For GaInAsN (P3m1), the in-plane stress depends on the biaxial strain in the (11-20) plane. This search finds the biaxial strain in the (11-20) plane that gives an in-plane stress of 0.88 GPa, within 0.20 GPa. The calculations are done with PBEsol in Quantum ESPRESSO. Calculations are restricted to the settings -1, -0.5, +0.5 and +1 %.

A first calculation is made at +1 %. It returns 1.55 GPa.

The current value is too high. It is known that more stretching needs more tensile stress. The search therefore moves to -0.5 %, which gives -0.83 GPa.

A linear estimate from the last two runs puts the target near +0.58 %. The closest setting that can be used is +0.5 %. It gives 0.76 GPa.

This meets the tolerance. The workflow ends the search.

The table below lists all runs described above, in the order in which they were made.

| strain (%) | in-plane stress (GPa) |
|---|---|
| 1 | 1.55 |
| -0.5 | -0.83 |
| 0.5 | 0.76 |